MoN2 (P6_3/mmc): minimum direct gap as a function of pressure

For MoN2 (P6_3/mmc), the pressure was sought at which the minimum direct gap equalled 1.25 eV to within 0.01 eV. The minimum direct gap was calculated with mBEEF using VASP. No settings other than 0, 5, 10, 15 and 20 GPa could be used for the runs.

Starting at 0 GPa, the calculation gave a value of 1.23 eV. Because the opening run sat at an extreme of the range and its result fell short of the target, the search continued from the one side left open. Setting 10 GPa was tried next and yielded 1.31 eV. With the target enclosed by the runs at 0 GPa and 10 GPa, the next calculation was carried out at 5 GPa and yielded 1.28 eV. No available setting met the tolerance. The target, 1.25 eV, fell between the results at 0 GPa and 5 GPa, and of these 0 GPa came nearest, giving 1.23 eV. Linear interpolation between them suggested a setting of about 2.0 GPa.